**Finding the biaxial strain in the (001) plane at which Mn2CoNi (P2/m) reaches a target Fermi velocity**

The goal is a Fermi velocity of 2.478 ×10⁵ m/s for Mn2CoNi (P2/m), within 0.020 ×10⁵ m/s, by adjusting the biaxial strain in the (001) plane. The runs below were done with r2SCAN in VASP 6.6.1. The atomic positions and cell shapes were taken from a prior PBEsol relaxation. Of all the settings one might want, only -2.4, -1.2, 0, +1.2 and +2.4 % can actually be computed.

The first calculation is at -2.4 % and yields 2.912 ×10⁵ m/s. The first run used a setting at one end of the range, and its value came out too high. That leaves only the settings on one side, so the next run uses -1.2 %. It gives 2.813 ×10⁵ m/s. Drawing a straight line through the last two points puts the target near +2.9 %. I used +2.4 %, the closest available setting, and got 2.491 ×10⁵ m/s. This result is close enough to 2.478 ×10⁵ m/s, and the search ends after three runs.